## Finding a target band gap among crystals of space group C2

The task is to find which of 15 crystals of space group C2 has a band gap of 5.1 eV, within 0.2 eV. We calculate the band gap for one candidate at a time with r2SCAN in VASP. We did not relax the structures with the same method. They had already been relaxed with PBEsol. Each candidate comes with a known mean atomic mass, listed below.

```
candidate	mean atomic mass (u)
In5Sb2AsN2	92.1
GeSeS	61.2
SiSnSe4	77.1
LaYSi2O7	36.0
LiAg3Sn2H4	57.2
Zr2SnO6	44.1
Re2N3F3	58.9
Al2Ga2SbAs3	67.5
GaIn3Te2Se2	103.4
ZrTi2O6	31.4
Zn6Te5Se	92.4
BaTi2O5	39.1
Sc2GaInSi4O14	27.8
Zr2HfO6	50.8
In2Au2Te3O3	105.4
```

We can use a trend from earlier results here. For crystals of space group C2, those with a higher mean atomic mass mostly have a smaller band gap. First we calculate Zn6Te5Se and get 1.8 eV. Since the result is too low, the next candidate should have a lower mean atomic mass. We take Zr2HfO6 (50.8 u) and get 5.1 eV. That matches the target within the tolerance, and the search ends with this crystal.